At which share of Mg replaced by Cd does the mean nearest-neighbour distance of Mg5ZnO6 (P31m) reach 2.0261 Å, within 0.0060 Å? Calculations with PBEsol in VASP 6.6.1 answer this. Calculations are available only at the following settings: 0, 20, 60, 80 and 100 %.

The first run, at 0 %, gives 1.9714 Å.
Since the first run already sat at one end of the range of settings and its value was too low, the remaining candidates all lie on one side of it. Of these, 60 % comes next, and it gives 2.0259 Å.
The search therefore ends after two runs, since the result is within the tolerance.